We want to find, among 9 crystals of space group Cmmm, one whose effective electron mass is 0.400 mₑ to within 0.010 mₑ. Each candidate is calculated in turn with LDA in SIESTA. These calculations start from structures that had already been relaxed with PBEsol.

We start from the minimum direct gap of each candidate, which earlier calculations provide, as shown in the following table.

| candidate | minimum direct gap (eV) |
|---|---|
| HfGeO4 | 1.38 |
| Cs2Ca2BrCl5 | 4.86 |
| MgTa2O6 | 2.44 |
| Cs2Sn2BrCl5 | 0.46 |
| Cs2Ba2BrCl5 | 4.32 |
| SiGeSn2O8 | 1.16 |
| Li3TaNb2O9 | 1.92 |
| Ba2CaHf3O9 | 3.69 |
| Cs2Ge2BrCl5 | 0.48 |

For crystals of space group Cmmm, earlier results suggest that the minimum direct gap and the effective electron mass mostly rise together, so those with a larger minimum direct gap tend to have a larger effective electron mass. This guides the choice. Starting with HfGeO4, the effective electron mass is 0.342 mₑ. Below target. A candidate with a larger minimum direct gap is taken: Li3TaNb2O9, minimum direct gap = 1.92 eV, giving 0.391 mₑ. Since the result agrees with the target value, 0.400 mₑ, within the tolerance, this is the crystal we wanted.